# The Debye temperature of BN (zinc blende) as a function of share of B replaced by Al

The question here is which share of B replaced by Al gives BN (zinc blende) a Debye temperature of 1915.5 K, within 50.0 K, and we settled it with PBEsol calculations in Quantum ESPRESSO 7.5. Calculations are available only at 0, 25, 50, 75 and 100 %, so the answer is limited to these settings.

Starting at 25 %, we obtain 1441.5 K. The value is below the target, but a single run gives no direction, so we tried 50 % next and obtained 1192.8 K. Moving the wrong way, the result called for a run on the other side, at 0 %, which yields 1901.4 K. At 0 % we obtain 1901.4 K, close enough to 1915.5 K, and the search is complete after three runs.